The question addressed here is which biaxial strain in the (0001) plane yields a minimum direct gap of 1.56 eV for Sc2AlIn2N5 (R3m), within 0.01 eV. It is answered by PBEsol calculations in VASP 6.6.1. The settings accessible to the calculations are restricted to -0.8, 0, +0.8 and +1.6 %.

A first run at 0 % gives 1.51 eV.

With the value too low and the direction of change not yet known, a second setting, +1.6 %, is tried. This gives 1.61 eV.

A linear estimate from the last two runs places the target at about +0.80 %. The calculation is therefore performed at +0.8 %, the closest available setting, and yields 1.56 eV.

The result therefore agrees with the target of 1.56 eV within the tolerance, so no further runs were made. In total, three runs were required.